A search among crystals that contain hafnium for a chosen Young's modulus

My question here is which of 15 crystals that contain hafnium reaches a Young's modulus of 249 GPa, with a tolerance of 10 GPa. I answered it by calculating candidates one after another with PET-OMAD-S in UPET. I begin with the formation energy of the candidates, known from earlier calculations and given in the table below.

| candidate | structure | formation energy (eV/atom) |
|---|---|---|
| Sr2Hf2Pb2As | Cc | −0.4487 |
| ZrHf4N5 | R-3m | −1.9486 |
| HfNbC2 | I4_1/amd | −0.8554 |
| HfV3Si4 | Pm | −0.5503 |
| HfTaVC2 | R3m | −0.6149 |
| ZrHf3Mo8 | R3m | −0.1506 |
| YHf2Nb | Pmm2 | 0.2134 |
| HfTaCu2 | P-6m2 | 0.2367 |
| Zr2Hf2N3 | R3m | −1.6968 |
| HfIrSb | half-Heusler | −0.8950 |
| Hf2SiC | Pmc2_1 | −0.4818 |
| HfB2 | P6/mmm | −1.0472 |
| ZrHf3N4 | P4/mmm | −1.9473 |
| ZrHfV4 | Cm | 0.0372 |
| HfTaNbC3 | I4mm | −0.8031 |

To choose among the candidates, I rely on a trend seen in earlier results for crystals that contain hafnium: where the formation energy is higher, the Young's modulus is mostly lower.

The search starts with YHf2Nb. Its Young's modulus is 38 GPa. The result is below the target. Moving to a lower formation energy, I took HfTaNbC3, at −0.8031 eV/atom, which gives 401 GPa. From the last two results, a linear estimate gives a formation energy of about −0.3775 eV/atom for the target. The candidate left with the closest formation energy is Sr2Hf2Pb2As (−0.4487 eV/atom), and it gives 58 GPa. A straight line through the last two results puts the target at a formation energy of about −0.6460 eV/atom. Of the remaining candidates, HfTaVC2 comes nearest, at −0.6149 eV/atom, and it gives 324 GPa. A linear estimate from the last two results places the target near a formation energy of −0.5680 eV/atom. The closest remaining candidate is HfV3Si4 (−0.5503 eV/atom), which gives 248 GPa. With this, I have found the crystal sought. The search took five runs.